Finding the right pressure for a chosen band gap in NaCoO2 (R-3m)

We want the pressure at which NaCoO2 (R-3m) has a band gap of 0.837 eV, to within 0.005 eV, and we find it with LDA calculations in FLEUR MaX-R8.1. These calculations start from structures that had already been relaxed with another method, PBEsol. The choice is limited to the settings that can actually be calculated, namely 0, 2.5, 5, 7.5 and 10 GPa.

A first calculation at 0 GPa yields 0.756 eV. The opening run sat at one end of the range of settings, and its value was too low. With only one direction left to explore, we move to 5 GPa, which produces 0.814 eV.

The linear estimate from the last two runs is about 7.0 GPa. The nearest setting to that is 7.5 GPa, and the run there gives 0.836 eV. This is close enough to the target of 0.837 eV, and the search stops.